# A chosen minimum direct gap sought among crystals of space group Imm2

The question was which of 9 crystals of space group Imm2 has a minimum direct gap of 2.04 eV, within 0.05 eV. The minimum direct gap was calculated with LDA in CP2K, for one candidate at a time. Before these calculations, the structures were relaxed with PBEsol.

The following table lists the mean atomic mass of each candidate, as already known:

| candidate | mean atomic mass (u) |
|---|---|
| AlInCu2O4 | 41.6 |
| Si2GeSn3N8 | 42.6 |
| AlGaInAs3 | 72.7 |
| Al3In2As5 | 68.5 |
| Al4InAs2P3 | 46.6 |
| MgZn2O3 | 33.8 |
| LaScAl2O6 | 33.4 |
| AlGaInN3 | 42.3 |
| ScAlInN3 | 38.1 |

For crystals of space group Imm2, a higher mean atomic mass has been found in earlier results to go mostly with a smaller minimum direct gap. The choice was guided by this. The search was started with AlInCu2O4, which gave 1.02 eV. To bring the result up, LaScAl2O6 was taken next, as its mean atomic mass of 33.4 u is lower. It gave 3.67 eV. From a straight line through the last two results, a mean atomic mass of about 38.4 u would be needed. ScAlInN3, with 38.1 u, is the closest of those left and gave 2.02 eV. The target of 2.04 eV is met within the tolerance, so this crystal is the one that was sought.